The aim is to find the pressure that brings the density of MoAsBr (R3m) to 7.16 g/cm³, to within 0.01 g/cm³. Calculations use PBE+D3(BJ) in GPAW 26.7.0. Runs can only be done at 0, 0.5, 1 and 2 GPa.

Starting at 0 GPa, the calculation yields 7.03 g/cm³. Next comes 0.5 GPa, chosen because pressure raises the density and the value so far is too low. This run gives 7.09 g/cm³. Linearly, the last two runs point to about 1.08 GPa. Running at 1 GPa, the nearest available, yields 7.16 g/cm³. This lies within the tolerance of the target, so the search ends after three runs.

Below is every run from this study, in chronological order.

| pressure (GPa) | density (g/cm³) |
|---|---|
| 0 | 7.03 |
| 0.5 | 7.09 |
| 1 | 7.16 |